Using LAMMPS 22 Jul 2025 with Stillinger-Weber, the bulk modulus was computed candidate by candidate to find which of 10 crystals that contain selenium comes to 56 GPa within 1 GPa.

Each candidate's mean nearest-neighbour distance has been obtained in earlier calculations. The values are summarised in the following table.

```
candidate           mean nearest-neighbour distance (Å)
Cd2HgTe2Se (P3m1)                                 2.706
Zn4CdTeSe4 (R3m)                                  2.500
Hg6Se5S (P3m1)                                    2.607
Hg4TeSeS2 (Amm2)                                  2.587
Zn6Cd2SeS7 (P3m1)                                 2.368
ZnCd4Se4S (Cm)                                    2.531
Cd3Hg2Te3Se2 (R3m)                                2.700
Zn5SeS4 (Imm2)                                    2.357
Zn5CdSe2S4 (Cm)                                   2.390
Zn2Cd4Te4SeS (C2)                                 2.615
```

The choice of candidates was guided by earlier results for crystals that contain selenium, in which those with a larger mean nearest-neighbour distance mostly show a lower bulk modulus.

1. The first candidate is Zn2Cd4Te4SeS, with a calculated bulk modulus of 51 GPa.
2. Since the value falls short, a candidate with a smaller mean nearest-neighbour distance comes next. That is Hg4TeSeS2 (2.587 Å), which gives 56 GPa.

This crystal is therefore the one sought, and the search ends here.